# Screening crystals of space group Pmm2 that contain carbon by their mean nearest-neighbour distance

Our question is which of 12 crystals of space group Pmm2 that contain carbon has a mean nearest-neighbour distance equal to 2.02 Å, within a tolerance of 0.01 Å. We answer it by calculating one candidate at a time, with LDA in CP2K. The table below gives the mean atomic mass of each candidate, which is known in advance.

```
candidate  mean atomic mass (u)
MgInB2C2                  30.79
Si4GeC3                   27.63
Ge5C3                     49.90
MgGaP2C2                  30.00
MgInP2C2                  37.52
MgZnP2C2                  29.28
Si3GeC4                   25.62
BAsC2                     27.44
GeSn3C4                   59.60
BC2N                      12.21
GeSn2C                    80.52
Si2GeC                    35.20
```

It helps to know a trend seen in earlier results for crystals of space group Pmm2 that contain carbon: a higher mean atomic mass usually comes with a larger mean nearest-neighbour distance. We rely on this trend when picking candidates.

We begin with MgZnP2C2. Its mean nearest-neighbour distance comes out as 1.89 Å. The result lies below the target. We therefore turn to MgInP2C2, which has a higher mean atomic mass of 37.52 u, and obtain 1.94 Å. A linear estimate from the last two results suggests a mean atomic mass of roughly 50.70 u. Among those left, Ge5C3 is the nearest, at 49.90 u. Its result is 2.02 Å. The value of 2.02 Å for Ge5C3 lies within the tolerance, so no further candidates need to be calculated. The search took three runs.